Which of 13 crystals that contain carbon has a band gap of 4.87 eV, within 0.10 eV? We calculate the band gap with HSE06 in VASP, one candidate at a time. We did not relax the structures with the same method. That step was done with r2SCAN.

The table below gives the known mean atomic mass of each candidate.

| candidate | structure | mean atomic mass (u) |
|---|---|---|
| CuBC4N4 | P-43m | 17.84 |
| Si3Ge3SnC | P3m1 | 54.11 |
| SrAl2C2 | P-3m1 | 33.12 |
| SnC7 | P-43m | 25.35 |
| TiSi2C3 | P6_3mc | 23.34 |
| ZnCN2 | R-3m | 26.35 |
| Si4GeC5 | P3m1 | 24.50 |
| NaAsCO | R3m | 31.48 |
| Al2CS | I-42d | 24.51 |
| MoC | WC type | 53.98 |
| GeSn6C5 | P31m | 70.41 |
| Zr2Ti2CN3 | R3m | 41.53 |
| Ge3Sn2C | P3m1 | 77.89 |

Among crystals that contain carbon, a higher mean atomic mass mostly goes with a smaller band gap, according to earlier results. That helps us pick the next candidate.

We start with Si4GeC5. The result is 2.55 eV. That is too low. So next we pick a crystal with a lower mean atomic mass: CuBC4N4, at 17.84 u. It gives 4.85 eV. This is the crystal we were looking for.